Selection of a crystal with a prescribed formation energy from crystals that contain bismuth

This record addresses the following question: which of 10 crystals that contain bismuth has a formation energy of -0.8773 eV/atom, within 0.0800 eV/atom? The formation energy is calculated for one candidate at a time with PBEsol in VASP 6.6.1.

The mean nearest-neighbour distance of each candidate is known from earlier calculations and is listed below.

```
candidate   structure  mean nearest-neighbour distance (Å)
LiBi        CsCl type                                3.086
NaFeBi2O6          R3                                2.092
Li4Ag2BiSb      P-4m2                                2.850
Tl2BiAsCl8       Immm                                2.625
AlRuBi2O6       Fm-3m                                2.052
BiVO4          P4/nbm                                1.854
Mg3Bi2          P-3m1                                2.957
Lu2YBiO6       P4/mmm                                2.233
InNi4Bi         F-43m                                2.607
Al2InBi3        I-4m2                                2.781
```

Among crystals that contain bismuth, a larger mean nearest-neighbour distance has mostly gone with a higher formation energy in earlier results, and the search uses this as a guide.

Calculated first, AlRuBi2O6 has a formation energy of -1.4667 eV/atom. Too low, so the search moves to a larger mean nearest-neighbour distance. Lu2YBiO6, with 2.233 Å, gives -2.5419 eV/atom. Lu2YBiO6 moved the result away from the target, showing that the mean nearest-neighbour distance is not all that matters. Since the result is below target, LiBi is chosen for its larger mean nearest-neighbour distance of 3.086 Å. It gives -0.3985 eV/atom. The straight line through the two most recent results reaches the target at a mean nearest-neighbour distance of about 2.895 Å. Li4Ag2BiSb, whose mean nearest-neighbour distance of 2.850 Å is nearest, yields -0.4233 eV/atom. As the result exceeds the target, the next candidate should have a smaller mean nearest-neighbour distance. Tl2BiAsCl8, with 2.625 Å, yields -0.8667 eV/atom. After five runs, Tl2BiAsCl8 is found to meet the target, with -0.8667 eV/atom.